A search over the pressure for a target lattice parameter c of Si7Ge (Pmm2)

For Si7Ge (Pmm2), the lattice parameter c depends on the pressure. The aim is a lattice parameter c of 5.3908 Å, within 0.0040 Å. We calculate it with rSCAN in GPAW. The choice of setting is limited. A run can be made at 0, 1, 2, 3 and 4 GPa only.

The first run, at 0 GPa, gives 5.4600 Å. So far the result is too high. It is known that pressure usually shortens the lattice parameters. The search therefore moves to 1 GPa. The value there is 5.4410 Å. Drawing a straight line through the last two points, we expect the target near 3.6 GPa. The run at 4 GPa, the nearest setting, gives 5.3888 Å. The result is close enough to 5.3908 Å. The search is complete after three runs.